## Choosing the biaxial strain in the (001) plane for a set mean nearest-neighbour distance in Zr3HfO8 (P-4m2)

At which biaxial strain in the (001) plane does the mean nearest-neighbour distance of Zr3HfO8 (P-4m2) reach 2.0630 Å, within 0.0010 Å? Calculations with PBE in CP2K 2026.2 answer this. Runs are possible only at -2.4, -1.6, -0.8 and 0 %.

The first run, at -2.4 %, gives 2.0463 Å. So far the value is too low. It is known that stretching a crystal usually moves its atoms apart. This points to -1.6 % as the next setting. The result is 2.0549 Å. A straight line through the last two runs reaches the target near -0.85 %. The nearest available setting is -0.8 %, which gives 2.0633 Å. The target is met at -0.8 %, with 2.0633 Å. That took three runs.